We look for a crystal among 14 crystals that contain sulfur whose band gap is 2.68 eV, within 0.09 eV. The band gap is calculated with RPBE+D3, using VASP, for one candidate after the other. The crystal structures were relaxed beforehand with PBE+D3(BJ), a different method from the one used for these calculations.

We already have the mean atomic mass for all candidates, as listed below.

```
candidate           mean atomic mass (u)
Sn2Se3S (P-3m1)                       84
Si2SeS3 (Cm)                          39
Ga6TeSe2S3 (Cm)                       67
Si2Se3S (Cm)                          54
SnSeS (P3m1)                          77
Sn2TeSeS2 (P3m1)                      85
Al6TeSe2S3 (Cm)                       45
Ga2Au2Se3S (P3m1)                    100
Ga2SeS (P3m1)                         63
Sn2SeS3 (P-3m1)                       69
SiS2 (Ibam)                           31
SiSeS (Ima2)                          46
Ga6In2Se5S3 (P3m1)                    71
Bi2Te2S (R3m)                        141
```

For crystals that contain sulfur, a higher mean atomic mass has mostly gone together with a smaller band gap in earlier results, and this helps us decide which candidate to try.

1. The first candidate is Ga2SeS, with a band gap of 1.25 eV.
2. That is too low. Moving to a lower mean atomic mass, we take SiS2, whose mean atomic mass is 31 u. Its result is 2.70 eV.

The search ends here, as this crystal matches what we were looking for.